At which biaxial strain in the (001) plane does the Fermi velocity of CoCu2Ag (C2/m) come to 2.90 ×10⁵ m/s, give or take 0.01 ×10⁵ m/s? We answer this with PBE runs in VASP. The available settings are limited to 0, +1, +2 and +3 %, and the answer must be sought among these.

Run 1 at 0 % gives 2.98 ×10⁵ m/s. Since the first run already used an extreme setting and its value was too high, the search can only move one way. +2 % is next and gives 2.83 ×10⁵ m/s. Drawing a straight line through the last two points puts the target near +1.1 %. So next is +1 %: 2.90 ×10⁵ m/s. That matches 2.90 ×10⁵ m/s within the tolerance. Search finished.

Here are all the runs from above, in the order they were made:

```
strain (%)	mean Fermi velocity (×10⁵ m/s)
0	2.98
2	2.83
1	2.90
```